The task is to find the pressure that brings the lattice parameter a of ReMoSe3S (P3m1) to 3.2072 Å. A deviation of up to 0.0030 Å is accepted. We use PBE+D3(BJ) in GPAW. Only the settings 0, 1, 2 and 4 GPa are available for runs.

First, a run at 0 GPa. It gives 3.2386 Å. The value so far is too high. It is known that pressure usually shortens the lattice parameters. The next run therefore used 1 GPa and gave 3.2206 Å. A linear estimate from the last two runs points to about 1.7 GPa. We run the closest setting, 2 GPa, and get 3.2056 Å. This is within the tolerance, and the search ends.